We next determine the biaxial strain in the (001) plane that gives CdFe2O4 (I4_1/amd) a strain normal to the plane of −2.8 %, within 0.3 %, through a series of PBEsol calculations in VASP 6.6.1. Runs are available at -2, -1, +1 and +2 % and at no other settings.

Our first calculation was done at −2 %. It yields 2.7 %. The value so far is too high. Since a crystal that is stretched in a plane usually gets thinner across it, the next run moved to −1 %, which gave 1.3 %. The linear estimate based on the last two runs is about +1.9 %. Running at +2 %, the nearest setting on offer, gives −2.8 %. That result lies within the tolerance, and no further runs were needed. The search took three runs in total.